For ZrWBi2O8 (C2), the question is which biaxial strain in the (010) plane gives a minimum direct gap of 2.201 eV, within 0.010 eV. Calculations with PBEsol, run in Quantum ESPRESSO, are used to answer it. Calculations are available only at the following settings: -2.4, -1.2, 0, +1.2 and +2.4 %.

At 0 %, the starting point, the result is 2.143 eV. Since the result is too low and a single run gives no direction, the next calculation is at +2.4 %. The result is 2.260 eV.

A linear estimate from the last two results puts the target near +1.2 %. We run the closest available setting, +1.2 %, and obtain 2.200 eV. The value is within the tolerance, which completes the search after three runs.